Which of 12 films that contain magnesium has a surface energy of 1.639 J/m², within 0.080 J/m², is determined by calculating the surface energy for one candidate at a time with PBE in SIESTA.

For each candidate, the mean nearest-neighbour distance has been obtained in earlier calculations. The values are as follows.

| candidate | crystal structure | film | mean nearest-neighbour distance (Å) |
|---|---|---|---|
| MgZn4S5(11-20) | R3m | 7.8 Å | 2.3313 |
| MgTe(10-10) | P6_422 | 14.2 Å | 2.8058 |
| Mg3Sc(111) | Cu3Au type | 10.3 Å | 3.0937 |
| MgZn2CdO4(010) | Amm2 | 12.0 Å | 1.9762 |
| MgZn(001) | C2/m | 18.4 Å | 2.7651 |
| MgCdO2(10-10) | R-3m | 4.5 Å | 2.0387 |
| Mg3Au(0001) | P6_3/mmc | 12.8 Å | 2.7805 |
| MgRh(110) | CsCl type | 11.0 Å | 2.6848 |
| MgZrSb2(11-20) | R-3m | 8.1 Å | 2.8846 |
| Na2MgSn(10-10) | P6_3/mmc | 4.3 Å | 2.9215 |
| MgMnS2(010) | Cm | 7.3 Å | 2.4196 |
| MgZn3O4(010) | Amm2 | 11.9 Å | 1.9396 |

Among films that contain magnesium, a larger mean nearest-neighbour distance has mostly gone with a lower surface energy in earlier results. The choice of candidate is guided by this.

Calculation of the first candidate, MgZn2CdO4(010), yields 2.419 J/m².

As the last value lies above the target, MgZn4S5(11-20), with a larger mean nearest-neighbour distance of 2.3313 Å, follows. It yields 0.495 J/m².

From a straight line through the two most recent points, a mean nearest-neighbour distance of about 2.1202 Å is expected to meet the target. Among those left, MgCdO2(10-10) (2.0387 Å) is nearest, and its result is 1.639 J/m².

This result is close enough to 1.639 J/m², and the crystal is taken as the one sought. In total, three runs were made.